The task is to find, among 13 crystals that contain antimony, one whose density is 6.2 g/cm³ within 0.2 g/cm³. Candidates are calculated one by one with r2SCAN, using GPAW.

As a guide, the known mean atomic mass of each candidate is collected in the table that follows.

```
candidate           mean atomic mass (u)
GaIn2Sb2As (P3m1)                 102.97
Al4SbP2N (P-4m2)                   38.21
Sb3As (R-3m)                      110.05
In4SbAs3 (Amm2)                   100.73
Cs2AgSbCl6 (Fm-3m)                 70.81
Al4SbAs2P (Amm2)                   51.31
ScCdSbS (R3m)                      77.80
Sr2YSbO6 (Fm-3m)                   48.19
BiSb (rock salt)                  165.37
TlCdSbS (R3m)                     117.65
Ca2AgSb (Heusler)                  77.45
Li3SbS4 (P-43m)                    33.85
Ni3Cu3Sb2 (Pmm2)                   76.28
```

For crystals that contain antimony, earlier results link a higher mean atomic mass to a higher density in most cases. The choice of the next candidate follows this rule. The first candidate is Ca2AgSb, whose density comes out at 4.8 g/cm³. This is too low, so a crystal with a higher mean atomic mass comes next: GaIn2Sb2As, with 102.97 u. It gives 5.6 g/cm³. A linear estimate from the two latest results places the target near a mean atomic mass of 122.11 u. Among the remaining candidates, TlCdSbS (117.65 u) is closest, and its result is 6.2 g/cm³. The crystal sought is therefore this one, found within the tolerance of the target after three runs.